The pressure at which KNa3Ga6 (I4mm) attains a chosen density

Using the unnamed code with r2SCAN, we looked for the pressure at which KNa3Ga6 (I4mm) attains a density of 3.786 g/cm³, accepting results within 0.020 g/cm³. Runs are available at 0, 1.5, 3 and 4.5 GPa and at no other settings.

A first run at 3 GPa returns 3.916 g/cm³. The value so far is too high. Since pressure raises the density, the next run moved to 1.5 GPa, which gave 3.773 g/cm³. This is within the tolerance of the target value, so the search ends here after two runs. For exactly 3.786 g/cm³, interpolating between the runs gives a setting of about 1.64 GPa.